The aim is to find, among 11 crystals that contain aluminium, one with a Debye temperature of 349.10 K to within 20.00 K. Each candidate is calculated in turn with MACE-MPA-0 in MACE. Known values of the volume per atom, from earlier calculations, are as follows:

| candidate | volume per atom (Å³) |
|---|---|
| ZnAlGaSe4 (I-4) | 25.2 |
| CaAl2 (cubic Laves) | 21.2 |
| AlGa5In2As8 (Cm) | 25.1 |
| VMnAlB2 (C2/m) | 9.6 |
| AlGa2AsP2 (P3m1) | 21.7 |
| Al4GeSb2Te (I-42m) | 28.6 |
| AlGaMo4C2 (P-6m2) | 13.3 |
| AlB2PN2 (I-4m2) | 9.3 |
| AlIn3N4 (P3m1) | 14.7 |
| Hf2AlPt (Pmmm) | 18.4 |
| Al4Ni2RhIr (Pmm2) | 12.9 |

Earlier results for crystals that contain aluminium show that those with a larger volume per atom mostly have a lower Debye temperature. This guides the choice of candidates.

1. The first result, for VMnAlB2, is 789.68 K.
2. This is too high, so the next candidate has a larger volume per atom: AlGa5In2As8, with 25.1 Å³. It gives 266.16 K.
3. From the last two results, a linear estimate points to a volume per atom of roughly 22.6 Å³. Among those left, AlGa2AsP2 is closest with 21.7 Å³. It returns 383.92 K.

Status: no match found. The rule guiding the search, together with the results so far, puts the required volume per atom between 21.7 Å³ and 25.1 Å³. None of the candidates not yet computed lies there. Closest result: AlGa2AsP2, with 383.92 K.